## Solution: a crystal among crystals of space group P4/mmm that contain scandium with a set volume per atom

Which of 15 crystals of space group P4/mmm that contain scandium has a volume per atom of 21.5 Å³, within 0.6 Å³? The volume per atom is calculated with PBEsol in Quantum ESPRESSO, one candidate at a time.

The following table gives the known mean atomic mass for each candidate.

<table>
<tr><th>candidate</th><th>mean atomic mass (u)</th></tr>
<tr><td>YScSb2</td><td>94.3</td></tr>
<tr><td>LaSc2S4I</td><td>60.5</td></tr>
<tr><td>Sr2ScTaO6</td><td>49.7</td></tr>
<tr><td>Sc2V2CoCu</td><td>52.4</td></tr>
<tr><td>YScAs2</td><td>70.9</td></tr>
<tr><td>YScN2</td><td>40.5</td></tr>
<tr><td>Sc2ZnPb</td><td>90.6</td></tr>
<tr><td>ScNbC2</td><td>40.5</td></tr>
<tr><td>LiSc</td><td>25.9</td></tr>
<tr><td>YScS2</td><td>49.5</td></tr>
<tr><td>LaScAl2O6</td><td>33.4</td></tr>
<tr><td>ScZrCu2</td><td>65.8</td></tr>
<tr><td>ScHF2</td><td>21.0</td></tr>
<tr><td>MgScNO</td><td>24.8</td></tr>
<tr><td>Sc2PBr</td><td>50.2</td></tr>
</table>

For crystals of space group P4/mmm that contain scandium, earlier results show that mean atomic mass and volume per atom mostly rise together: a higher mean atomic mass usually means a larger volume per atom. The choice follows from this.

The first candidate is ScHF2, with a volume per atom of 15.6 Å³.

To bring the value up, we pick a crystal whose mean atomic mass is higher: YScN2, at 40.5 u. The result is 12.8 Å³.

The result for YScN2 moved away from the target, against the rule of thumb, so the mean atomic mass is not all that counts. The search continues. To bring the value up, we pick a crystal whose mean atomic mass is higher: YScAs2, at 70.9 u. The result is 21.9 Å³.

Since this result lies within the tolerance, this crystal is the one sought.